# How to find the biaxial strain in the (0001) plane that gives ScFeBi2O6 (R3) a wanted band gap

Here we search for the biaxial strain in the (0001) plane that gives ScFeBi2O6 (R3) a band gap of 1.121 eV, with a tolerance of 0.003 eV, by running PBE calculations in Quantum ESPRESSO. Runs are available at -2, -1, 0, +1 and +2 % and at no other settings.

We start at 0 % and get 1.107 eV. This falls short of the target. To find out which way to move, we make a second run at -1 %, which gives 1.083 eV. A linear estimate from the last two runs points to about +0.6 %. The nearest setting available is +1 %, and there the result is 1.122 eV. That result is close enough to 1.121 eV, and we can stop.